This section looks at the lattice parameter a of SrTiO3 (cubic perovskite). We look for the pressure where it equals 3.9014 Å, within 0.0020 Å. All runs use rigid-ion Morse in LAMMPS 22 Jul 2025. The runs are limited to 0, 1.5, 3 and 4.5 GPa.

We start at 0 GPa. The result is 3.9226 Å. It is known that pressure usually shortens the lattice parameters. The current value is too high, so the next setting was 1.5 GPa. This run gave 3.9113 Å. We draw a straight line through the last two results. It meets the target at about 2.8 GPa. So we run at 3 GPa, the closest available setting, and get 3.9004 Å. That is close enough to the target of 3.9014 Å. The search stops here.